Selecting from crystals of space group P4/mmm by density

A density of 6.6 g/cm³, within 0.1 g/cm³, is sought among 12 crystals of space group P4/mmm, calculating the candidates one by one with r2SCAN in VASP. The mean atomic mass of each candidate is already known and is listed below.

```
candidate  mean atomic mass (u)
GaCuSe2                    72.8
FeNi                       57.3
NbRu                       97.0
La2In8Rh                  118.1
GaAs                       72.3
Pb3Cl                     164.3
PbSe                      143.1
Al3Cu                      36.1
Zn2SeS                     60.4
CdS                        72.2
GaAlAs2                    61.6
CeCr2Si2C                  52.0
```

Among crystals of space group P4/mmm, a higher mean atomic mass has mostly come with a higher density in earlier results, which guides the selection.

For CeCr2Si2C, the first candidate, the density comes out as 6.1 g/cm³. This result is too low, so a crystal with a higher mean atomic mass is taken next: GaAlAs2, with a mean atomic mass of 61.6 u. It gives 5.5 g/cm³. Contrary to the rule of thumb, GaAlAs2 lies further from the target, which shows that the mean atomic mass does not decide alone. The search continues. Since the result is too low, NbRu is taken next, with its higher mean atomic mass of 97.0 u. It gives 10.2 g/cm³. A linear estimate from the last two results places the target near a mean atomic mass of 69.9 u. The closest remaining candidate is CdS (72.2 u), which gives 6.1 g/cm³. Drawn through the last two results, a straight line meets the target at a mean atomic mass of about 75.2 u. Nearest among those left is GaCuSe2, at 72.8 u. It yields 6.6 g/cm³. This crystal matches the target, and the search ends here.